# The substitution energy of point defects in crystals that contain zirconium: a screening study

This search looks among 13 point defects in crystals that contain zirconium for a substitution energy of 7.076 eV within 0.300 eV. Candidates are taken one by one, and each is calculated with LDA in VASP. From earlier calculations we already know the change in volume per atom of every candidate, as the following table shows.

```
candidate    crystal structure                                                              defect  change in volume (%)
ZrTiW2Si4                 Pmm2                                          Bi-doped, cell of 32 atoms                   2.7
ZrHfN2                   P-3m1                                          Bi-doped, cell of 32 atoms                   2.2
Zr2NbC2N                 P-3m1                                           W-doped, cell of 24 atoms                  −0.9
ZrTiN2                    R-3m                                           B-doped, cell of 32 atoms                   1.1
ZrHf2TiSi8                  Pm                                          Ga-doped, cell of 24 atoms                   0.5
Zr4CdSnC2                P-6m2                                          Pb-doped, cell of 32 atoms                   0.4
ZrHfTiN3                  P3m1                                          Bi-doped, cell of 24 atoms                   3.7
CaZrO3                    P3m1  Sc-doped, +2% biaxial strain in the (0001) plane, cell of 30 atoms                   0.2
ZrCo2              cubic Laves                                          Sc-doped, cell of 24 atoms                  −0.4
Sc2ZrAs2Se2               Pmmm                                           P-doped, cell of 28 atoms                  −0.4
ZrHfCN                    P3m1                                          Se-doped, cell of 36 atoms                   3.5
ZrHfS4                   P-3m1                                          Sb-doped, cell of 24 atoms                   1.3
ZrS                     P4/nmm                                          Se-doped, cell of 32 atoms                   0.8
```

We can use a trend from earlier results for point defects in crystals that contain zirconium: those with a larger change in volume per atom mostly show a higher substitution energy. We start with Sb-doped ZrHfS4, which gives 4.720 eV. Because the last result is too low, the next choice is Bi-doped ZrHfN2, a crystal with a larger change in volume per atom (2.2 %). It gives 7.130 eV. The result is within the tolerance, so this is the crystal we were looking for.